Using Quantum ESPRESSO 7.5 with PBEsol, runs for ZrHf3O8 (Amm2) at different values of strain along [001] under uniaxial stress are made until the volume per atom comes within 0.02 Å³ of 10.77 Å³. We can run at -2, -1, 0, +1 and +2 %, with nothing in between.

At 0 %, the first calculation returns 10.94 Å³. Because stretching a crystal usually gives it more volume, a value that is too high means stepping toward -2 %. Result: 10.77 Å³. This meets the tolerance. Search finished.